Target: formation energy equal to -1.04 eV/atom within 0.10 eV/atom, among 9 crystals that contain yttrium. Method PBE, code unnamed, one candidate per run. The volume per atom of each candidate is known from earlier calculations:

```
candidate         volume per atom (Å³)
Y2ScTiO6 (I4/m)                 12.034
Y3GaN4 (P-43m)                  16.629
Y2Al8Co (P4/mmm)                18.059
LuYSe2F2 (R-3m)                 20.974
YAlO3 (Imma)                    10.396
YSc5In2N8 (R3m)                 12.266
Y2Sc6CN (Fm-3m)                 20.502
Y2Ga8Co (P4/mmm)                18.264
LaY3O6 (Pm)                     14.515
```

For crystals that contain yttrium, previous results show a trend: larger volume per atom, mostly higher formation energy. The choice of candidates follows it.

1. Y2Sc6CN first: -0.32 eV/atom.
2. Since the value is too high, a smaller volume per atom is needed. Y2Ga8Co, with 18.264 Å³, gives -0.49 eV/atom.
3. A linear estimate through the last two runs gives about 11.023 Å³ in volume per atom. The closest candidate not yet run is YAlO3, at 10.396 Å³. It gives -3.27 eV/atom.
4. Fitting a line through the last two results gives a volume per atom of roughly 16.707 Å³. Of the remaining crystals, Y3GaN4 comes closest with 16.629 Å³, and gives -1.06 eV/atom.

This crystal meets the target within the tolerance. Total: four runs.